### Searching over biaxial strain in the (100) plane for a target volume per atom in AlInCu2O4 (P2/m)

The aim here is to find the biaxial strain in the (100) plane that gives AlInCu2O4 (P2/m) a volume per atom of 12.023 Å³, within 0.010 Å³. I ran the calculations with SevenNet-l3i5 in SevenNet 0.13.0. The available settings are -1, -0.5, 0, +0.5 and +1 %. No runs are possible between or beyond these values.

At 0 %, the first run gave 12.136 Å³.
The value so far is too high. Since stretching a crystal usually gives it more volume, I moved to -0.5 %, which gave 12.078 Å³.
Following a straight line through the last two runs leads to about -0.97 %. The nearest available setting, -1 %, gave 12.020 Å³.
Since this lies within the tolerance, no further runs were needed. The search took three runs in total.